## Search among crystals that contain nickel for a specified Debye temperature

Which of 12 crystals that contain nickel has a Debye temperature of 266 K, within 10 K? The Debye temperature is calculated with SevenNet-0 in SevenNet 0.13.0, one candidate at a time.

The table below lists the candidates together with their volume per atom, as obtained in earlier calculations.

```
candidate,structure,volume per atom (Å³)
Ni2PdPt,Pmm2,13.2
Al5Ni3Cu2,C2/m,13.3
Nb3Ni,Pm-3n,16.6
Ni2IrSi6,P-3m1,14.1
Y4Ti3NiO12,P-1,11.7
NiPd2Sb4,Cm,21.3
Zn2Co3Ni3C2,R-3m,10.6
CaMgNi4O8,I-4,11.0
Ni2Pt3Ru,C2/m,13.8
NiCu2PbS4,I-4,20.1
NiSb3,Im-3,24.6
Co2NiPt,I4/mmm,12.2
```

For crystals that contain nickel, a lower Debye temperature has mostly been found together with a larger volume per atom in earlier results, and candidates are chosen on this basis.

A first calculation is made for CaMgNi4O8, giving 323 K.

Too high a value calls for a larger volume per atom, and Ni2PdPt, with 13.2 Å³, is calculated next, yielding 271 K.

This crystal is accordingly taken as the one that was looked for, and no further crystals are examined.